## A search among crystals of space group Pm-3m for a prescribed density

The question addressed here is which of 11 crystals of space group Pm-3m has a density of 6.4 g/cm³, within 0.3 g/cm³. The density is calculated with PBE in VASP 6.6.1, one candidate at a time. The following table gives the mean atomic mass of every candidate, which is known in advance.

| candidate | mean atomic mass (u) |
|---|---|
| Lu4Pd | 161.3 |
| HgS6 | 56.1 |
| Na3TeF | 43.1 |
| GaH6 | 10.8 |
| CuP6 | 35.6 |
| PdPt3Ru | 158.5 |
| Al4N3 | 21.4 |
| Ba3PdOs | 141.7 |
| Y3AlN4 | 43.7 |
| Rb3Zn2 | 77.4 |
| Ge3P4 | 48.8 |

For crystals of space group Pm-3m, earlier results indicate that the density is mostly higher where the mean atomic mass is higher. The choice of the next candidate follows this.

A first calculation for GaH6 yields 1.3 g/cm³.

With the value too low, Rb3Zn2 is chosen next for its higher mean atomic mass of 77.4 u. Its result is 1.9 g/cm³.

This is too low, so a crystal with a higher mean atomic mass is taken next: Ba3PdOs, whose mean atomic mass is 141.7 u. It gives 5.8 g/cm³.

A straight line through the last two results puts the target at a mean atomic mass of about 151.6 u. Of the remaining candidates, PdPt3Ru comes nearest (158.5 u), and it gives 12.4 g/cm³.

After four runs, no crystal satisfying the criterion has been found. The results obtained and the rule that directed the search indicate a mean atomic mass in the range from 141.7 u to 158.5 u for the wanted crystal. No candidate that has not yet been tried lies in this range. The nearest value recorded is 5.8 g/cm³, for Ba3PdOs.